**Formation energy across crystals that contain selenium**

Which of 8 crystals that contain selenium has a formation energy of -0.3580 eV/atom, within 0.0400 eV/atom? Candidates are calculated one at a time with PET-OMat-S+D3(BJ) in UPET.

The mean atomic mass of each candidate is already known and is listed below.

```
candidate    structure  mean atomic mass (u)
RuSe2             Pnnm                 86.34
Ga2TeSe            R3m                 86.50
Zr2Se3S             Cm                 75.24
YCuSe2          P2_1/c                 77.60
GaIn3Se3S         P3m1                 85.39
ZrHfSeS3            Cm                 74.14
ScSb3Te2Se4         Cm                 98.13
GaSbTeSe2          R3m                 95.41
```

For crystals that contain selenium, past results show a higher mean atomic mass usually together with a higher formation energy. Candidates are picked accordingly.

The search starts with RuSe2, whose formation energy comes out at -0.4454 eV/atom.

Below target, so the next pick is Ga2TeSe, whose mean atomic mass, 86.50 u, is higher. Result: -0.4090 eV/atom.

With the value too low, GaSbTeSe2 comes next for its higher mean atomic mass of 95.41 u, and it gives -0.2601 eV/atom.

Search closed without a result. The target was -0.3580 eV/atom, and from the completed runs and the search rule the mean atomic mass needed falls between 86.50 u and 95.41 u. For the candidates still untried, every mean atomic mass lies outside that range. Ga2TeSe's result of -0.4090 eV/atom came closest.